**Searching for a wanted mean nearest-neighbour distance across crystals of three elements**

Among 15 crystals of three elements, we look for one whose mean nearest-neighbour distance comes to 2.47 Å, allowing 0.03 Å either way. We calculate the mean nearest-neighbour distance with r2SCAN+rVV10 in VASP, one crystal at a time. The following table gives the mean atomic mass of each candidate. These values are known before the search begins.

```
candidate          mean atomic mass (u)
HfGaNi2 (Heusler)                  91.4
MnTeS (P-6m2)                      71.5
GeSnS2 (Cm)                        63.9
La2GeBr2 (R-3m)                   102.1
LiAlTe2 (P3m1)                     72.3
TiTaTe4 (P-3m1)                   123.2
ReSnS4 (Pmma)                      72.2
Cd2TeS (P-4m2)                     96.1
Ce2HfO6 (P-3m1)                    61.6
GeSnC2 (R3m)                       53.8
CrSiSe3 (R-3)                      63.4
Al2GaAs3 (P3m1)                    58.1
LuSc3N4 (P-43m)                    45.7
SiGeC (P-3m1)                      37.6
Ge5Sn3Se8 (Cm)                     84.4
```

Among crystals of three elements, a higher mean atomic mass mostly goes together with a larger mean nearest-neighbour distance, as earlier results show. This gives us a useful hint for choosing the next candidate. First we take GeSnC2, for which the mean nearest-neighbour distance is 2.03 Å. Since the value is too low, a crystal with a higher mean atomic mass is chosen next. This is Ge5Sn3Se8, with 84.4 u, and it gives 2.59 Å. The last two results define a straight line, and that line meets the target at a mean atomic mass of about 77.8 u. Of the remaining candidates, LiAlTe2, with 72.3 u, is the best match. It gives 2.75 Å. The result for LiAlTe2 moved away from the target, against the rule of thumb. So the mean atomic mass is not all that matters here. We continue the search. To bring the value down, a crystal with a lower mean atomic mass is needed. Al2GaAs3, with a mean atomic mass of 58.1 u, gives 2.45 Å. This falls within the tolerance, so the search is complete after four runs, and this crystal is our answer.